### Selecting among crystals that contain rubidium by their densities

Using VASP at the MS2 level, I search 12 crystals that contain rubidium for a density of 2.8 g/cm³, with a tolerance of 0.1 g/cm³, calculating one candidate at a time. Each candidate's mean atomic mass is known in advance, as listed in the following table.

| candidate | structure | mean atomic mass (u) |
|---|---|---|
| Rb2CdCl4 | I4/mmm | 61 |
| RbKCl2 | P4/mmm | 49 |
| RbNaBeF4 | P6_3 | 28 |
| Rb2Y2S3O | Pm | 58 |
| RbF | rock salt | 52 |
| RbCl | rock salt | 60 |
| Rb2PtC2 | P-3m1 | 78 |
| RbI | rock salt | 106 |
| Rb2CdI4 | I4/mmm | 113 |
| CsRbNa2Be2F8 | P3 | 31 |
| RbI | CsCl type | 106 |
| RbBr | rock salt | 83 |

Earlier results for crystals that contain rubidium show that those with a higher mean atomic mass mostly have a higher density. I use this trend to guide the choice of the next candidate. For the first candidate, RbF, the calculation gives 3.8 g/cm³. The value lies above the target, so I select RbNaBeF4, with a lower mean atomic mass of 28 u. I find 2.8 g/cm³. This crystal matches the target of 2.8 g/cm³ within the tolerance, so it is the one I was looking for. The search took two runs.